Screening crystals that contain silicon for a target maximum zone-centre phonon frequency without LO shift

The search covers 11 crystals that contain silicon and looks for a maximum zone-centre phonon frequency without LO shift of 784.6 cm⁻¹ within 30.0 cm⁻¹. Each candidate is calculated in turn with LDA in the unnamed plane-wave code.

The following bulk moduli come from earlier calculations on the candidates.

| candidate | structure | bulk modulus (GPa) |
|---|---|---|
| Co3Ni2Si10 | C2/m | 196.4 |
| Si3Ge | P-4m2 | 90.7 |
| ZrTi2VSi4 | Pmmm | 152.2 |
| SiGe2SnPb8 | I4/mmm | 48.9 |
| WSiGe2O8 | Cmm2 | 216.3 |
| ScNbSiGeO8 | I-4m2 | 230.2 |
| SiGe | zinc blende | 84.7 |
| NbAlSiGeO8 | I-4m2 | 238.2 |
| Zr5Si2C3 | R-3m | 178.5 |
| SiGeSn2 | Pmm2 | 59.1 |
| Si2Pb3C | I-4m2 | 60.8 |

Among crystals that contain silicon, earlier results show that a higher bulk modulus mostly goes with a higher maximum zone-centre phonon frequency without LO shift. This guides the choice of candidates.

1. First, SiGeSn2 is calculated. Its maximum zone-centre phonon frequency without LO shift is 342.9 cm⁻¹.
2. Since the value is too low, the next candidate is Co3Ni2Si10, whose bulk modulus is higher (196.4 GPa). Result: 418.9 cm⁻¹.
3. This is too low, so the next candidate has a higher bulk modulus: NbAlSiGeO8, with 238.2 GPa. It gives 1020.3 cm⁻¹.
4. The last two results give a linear estimate of about 221.8 GPa for the bulk modulus, so WSiGe2O8, at 216.3 GPa, is next. It gives 843.5 cm⁻¹.

The search ended without a match. Based on the results so far and the search rule, the wanted crystal should have a bulk modulus between 196.4 GPa and 216.3 GPa, but no untried candidate falls in that range. The closest result was that of WSiGe2O8, at 843.5 cm⁻¹.